### Tuning the density of InBP2 (P-4m2) by biaxial strain in the (001) plane

InBP2 (P-4m2), density. Want 4.152 g/cm³, within 0.008 g/cm³. Will scan biaxial strain in the (001) plane. PBE calculations in GPAW 26.7.0. The available settings are 0, +1, +2 and +3 %. Nothing in between can be run.

First run at 0 %: 4.313 g/cm³.

The result is too high. From physics, stretching a crystal usually lowers its density. So the search goes to +1 %. It gives 4.256 g/cm³.

From a straight line through the last two results: about +2.8 %. Nearest setting, +3 %, gives 4.149 g/cm³.

This meets the target of 4.152 g/cm³. Done after three runs.